Finding the right pressure for a chosen density in Al3InN4 (P-43m)

For Al3InN4 (P-43m), the aim is a density of 4.460 g/cm³, within 0.007 g/cm³. The question is what pressure gets there, and PBE calculations in GPAW answer it. The search is confined to 0, 1.5, 3 and 4.5 GPa, as these are the only settings at which runs can be made.

To begin with, a calculation at 0 GPa yields 4.403 g/cm³. The result so far is too low, and physics points the way: pressure raises the density. Moving accordingly to 1.5 GPa gives 4.440 g/cm³. Drawing a straight line through the last two results points to roughly 2.3 GPa. The closest setting on offer, 3 GPa, yields 4.476 g/cm³. The search ends without a match. The settings 1.5 GPa and 3 GPa are neighbours, and the target of 4.460 g/cm³ lies between their results, yet neither comes within the tolerance. The closer of the two is 3 GPa, with 4.476 g/cm³, and a straight line between the two results reaches the target at about 2.3 GPa.